The target is a net spin moment per atom of 1.32 μB, within 0.04 μB. There are 9 crystals that contain nickel to choose from. Candidates are calculated one by one, using MS2 in VASP. A separate method was used for the structures. They were relaxed with PBE first.

The density of states near the Fermi level of every candidate is known from earlier calculations. Here they are.

```
candidate,DOS within 0.2 eV of the Fermi level (states/eV per atom)
FeCoNi3Pt3 (P-4m2),0.502
Al2CoNi (P4/mmm),0.274
CoNiRu2Si4 (Pm),0.204
FeNi (P4mm),0.690
Nb2Ni3Ag (R-3m),0.885
Fe2Ni5Pt (Pmmm),0.613
CoNi2PtB2 (Fmm2),0.591
MnNiGeSn (F-43m),0.603
MnInNiSn (F-43m),0.437
```

For crystals that contain nickel, earlier results link two properties. When the density of states near the Fermi level is higher, the net spin moment per atom is mostly larger. The search follows this trend.

1. CoNiRu2Si4 is calculated first. The result is 0.04 μB.
2. The value falls short. So the search moves to a higher density of states near the Fermi level. Next is FeNi, with 0.690 states/eV per atom. It yields 1.70 μB.
3. The last two results define a straight line. That line meets the target at a density of states near the Fermi level near 0.579 states/eV per atom. So CoNi2PtB2 is next, at 0.591 states/eV per atom. It yields 0.22 μB.
4. A linear estimate points to a density of states near the Fermi level of roughly 0.665 states/eV per atom. Of the remaining crystals, Fe2Ni5Pt is closest, with 0.613 states/eV per atom. The calculation gives 1.32 μB.

That is close enough to 1.32 μB. So this crystal is the answer. It took four runs.